## Adjustment of share of Zr replaced by Sc to reach a specified density for ZrB2 (P6/mmm)

The share of Zr replaced by Sc at which the density of ZrB2 (P6/mmm) reaches 5.44 g/cm³, within 0.10 g/cm³, is determined from PBEsol calculations performed with VASP. The accessible settings were limited to 0, 33.3, 66.7 and 100 %, and no intermediate values were considered.

A value of 6.19 g/cm³ results from the initial calculation at 0 %. The value from the first run at an extreme setting was found to be too high, which left settings on one side only. 33.3 % was taken next and gave 5.39 g/cm³. The search is concluded at 33.3 %, where 5.39 g/cm³ meets the target. Two runs were performed in total.